# Locating a wanted minimum direct gap among crystals of space group P-4m2

The task is to find, among 9 crystals of space group P-4m2, a crystal whose minimum direct gap lies within 0.02 eV of 1.34 eV. Candidates are calculated one after the other with WC in Elk. The calculations start from structures that had been relaxed beforehand with r2SCAN.

For every candidate, the mean atomic mass is known in advance. The values are as follows.

| candidate | mean atomic mass (u) |
|---|---|
| ZnCdTe2 | 108 |
| ZrTiCo2As2 | 68 |
| InAlN2 | 42 |
| ZrTiCo2Bi2 | 112 |
| YCuS2 | 54 |
| ZrTiCo2Sb2 | 83 |
| Al3AgAs2Se2 | 62 |
| RbTiCuN2 | 45 |
| ZrTiCo2P2 | 53 |

Since earlier results for crystals of space group P-4m2 show that those with a higher mean atomic mass mostly have a smaller minimum direct gap, the mean atomic mass of each candidate offered a guide to where its minimum direct gap would lie.

The first result is that of ZrTiCo2Sb2: 1.12 eV. The result is too low. Turning to a lower mean atomic mass, the next candidate is ZrTiCo2As2 (68 u), which gives 1.35 eV. This is the crystal sought, since its result meets the target of 1.34 eV.